Goal: find the thickness of a film with (010) faces at which the mean nearest-neighbour distance of WMoSi4 (Cmmm) reaches 2.565 Å, within 0.004 Å. Calculations with PBEsol in GPAW answer this. The settings open to us are limited to 3.9, 7.8, 11.7 and 15.7 Å.

First run at 11.7 Å gives 2.551 Å.

Too low, with no direction known from one run. Second run at 15.7 Å: 2.563 Å. Close enough to 2.565 Å, and the search stops here.